Calculations at the PBEsol level with ABINIT were used to find the strain along [100] under uniaxial stress for which the band gap of SiC3 (Imm2) equals 0.627 eV to within 0.020 eV. The search is limited to the values 0, +1, +2 and +3 %, at which calculations can be performed.

A first run at 0 % gave 0.254 eV. The first run was performed at an end of the range of settings and fell short of the target. The remaining candidates therefore lay on one side only, and the calculation was repeated with +1 %, giving 0.415 eV. From a straight line through the two most recent points, the target is expected at about +2.3 %. The run at +2 %, the nearest available setting, yielded 0.564 eV. The direction of the last step was correct, but a larger change was needed. At +3 %, a value of 0.662 eV was found. The search ends without a suitable setting. The target of 0.627 eV lies between the results for the neighbouring settings +2 % and +3 %, but neither of them is within the tolerance. The closest result, 0.662 eV, is obtained with +3 %. Linear interpolation between the two results places the target at approximately +2.6 %.

The runs described above are summarized below in chronological order.

```
strain (%)  band gap (eV)
0                   0.254
1                   0.415
2                   0.564
3                   0.662
```